The task is to find, among 12 crystals with the half-Heusler structure, one with an effective electron mass of 0.170 mₑ ± 0.020 mₑ. Candidates are calculated one by one with PBEsol in Elk. The structures were not relaxed with the method used here. They were relaxed with r2SCAN first. The candidates and their minimum direct gaps from earlier calculations are listed in the table.

```
candidate  minimum direct gap (eV)
TaRuAs                       0.879
TaRuBi                       0.755
NbRuAs                       1.526
TaRuP                        1.438
TiCoSb                       1.765
ScPdP                        1.030
ZrIrSb                       1.615
ZrSO                         1.501
TiIrAs                       0.739
TiIrSb                       1.704
HfIrSb                       0.915
NbRuBi                       1.471
```

Earlier results for crystals with the half-Heusler structure show that a larger minimum direct gap mostly goes with a larger effective electron mass. This guides the choice among the candidates. TaRuP goes first and gives 0.291 mₑ. The result lies above the target. Next is ScPdP, with a smaller minimum direct gap of 1.030 eV. It gives 0.583 mₑ. The result for ScPdP moved away from the target, against the rule of thumb. So the minimum direct gap is not all that counts. The search goes on. A value above the target calls for a crystal with a smaller minimum direct gap. The choice falls on TaRuBi (0.755 eV), which yields 0.183 mₑ. This is the crystal sought. The search took three runs.